Target: minimum direct gap of 1.6 eV, tolerance 0.1 eV. Candidates: 12 crystals of space group Cm. Method: PBEsol. Program: the unnamed code. Calculations are made one candidate at a time.

For each candidate, the mean nearest-neighbour distance from earlier calculations is as follows.

```
candidate,mean nearest-neighbour distance (Å)
ScInO3,2.06
Si4SnC5,1.90
NbAl2SbO8,1.86
NbGa2SbO8,1.90
Ga4SbP3,2.38
AlGa2In3N6,1.97
NbIn2SbO8,1.96
Al5GaP6,2.37
Si12Ge3Sn,2.37
AlGa3P2N2,2.04
NbVO5,1.76
Ga3SbN4,1.96
```

The choice is guided by earlier results for crystals of space group Cm: in these, the minimum direct gap is mostly smaller where the mean nearest-neighbour distance is larger.

Starting with Ga4SbP3, the calculation yields a minimum direct gap of 0.3 eV. To raise the result, ScInO3 is chosen, whose mean nearest-neighbour distance is smaller (2.06 Å). Its value is 2.5 eV. Above target. Selecting a larger mean nearest-neighbour distance: Al5GaP6, mean nearest-neighbour distance 2.37 Å, result 1.6 eV. This crystal meets the criterion, which concludes the search.